We look for the share of In replaced by Ga at which In4AsP3 (Amm2) has a lattice parameter b of 7.865 Å. A deviation of up to 0.030 Å is accepted. The calculations use PBE in VASP. The only settings that can be computed are 0, 25, 50, 75 and 100 %.

The search starts at 75 %. The result is 8.049 Å.
The result is above the target. A single run gives no direction. So a second run follows at 100 %, and it gives 7.869 Å.
The result lies within the tolerance. The search took two runs in total.